This section describes a search for the biaxial strain in the (001) plane that brings the strain normal to the plane of TiZn (CsCl type) to 1.399 %, within a tolerance of 0.300 %. All runs used WC in SIESTA. Only the settings -1.6, -0.8, +0.8 and +1.6 % are accessible in these calculations.

Starting at −1.6 %, we obtain 2.837 %. At this point the value is too high. It is known that a crystal that is stretched in a plane usually gets thinner across it. Following this, we chose +0.8 %, which gives −1.168 %. A straight line through the last two runs reaches the target at about −0.74 %. The nearest available setting is −0.8 %, which gives 1.364 %. This value is close enough to the target of 1.399 %, and no further runs are needed.